**A target formation energy among crystals of four elements**

Which of 9 crystals of four elements has a formation energy of -0.46 eV/atom, within 0.04 eV/atom? The formation energy is calculated for one candidate at a time with r2SCAN in GPAW 26.7.0. For every candidate, the mean atomic mass is already known. It is listed in the table below.

```
candidate    structure  mean atomic mass (u)
AlGaAg2S4          I-4                  55.1
ZnCdHgS3          P3m1                  79.1
Pd6Pt2SiGe7         Cm                  97.8
AlTlCdTe4          I-4                 122.0
SnPb5Se3S3        C2/m                 124.0
Ti3Ta2VN6         Amm2                  53.4
Zn2BeTeS2         Imm2                  55.2
Na3Ti2CoO6        C2/m                  26.6
Ga2In2Te3Se       Fmm2                 103.9
```

To decide which candidate to try, we use what is known about crystals of four elements. Earlier results show that those with a higher mean atomic mass mostly have a higher formation energy.

1. The first candidate is Zn2BeTeS2. Its formation energy comes out as -0.81 eV/atom.
2. The value is short of the target, so a crystal with a higher mean atomic mass comes next. For ZnCdHgS3, with 79.1 u, the result is -0.66 eV/atom.
3. From the last two results, a straight line points to a mean atomic mass near 111.0 u. Ga2In2Te3Se is nearest among those left, with 103.9 u, and gives -0.30 eV/atom.
4. Linear estimate: a mean atomic mass of about 92.9 u. Nearest candidate left: Pd6Pt2SiGe7, with 97.8 u. Result: -0.46 eV/atom.

This result is within the tolerance, so this is the crystal being sought.